At which pressure does AlGaIn4As6 (Cm) reach a band gap of 0.704 eV, within 0.020 eV? We settle this with r2SCAN calculations done in GPAW. The calculations can be done at 0, 1, 2, 3 and 4 GPa and at no other settings.

Our first calculation was done at 0 GPa. It gives 0.462 eV. The first run already used the setting at the end of the range, and its value came out too low. Only settings on one side remain, so the next run used 2 GPa, which gave 0.637 eV.

From a linear estimate through the last two points, the target lies near 2.8 GPa. We ran the closest available setting, 3 GPa, and obtained 0.716 eV. The value is within the tolerance, and we stopped the search at this point, after three runs in total.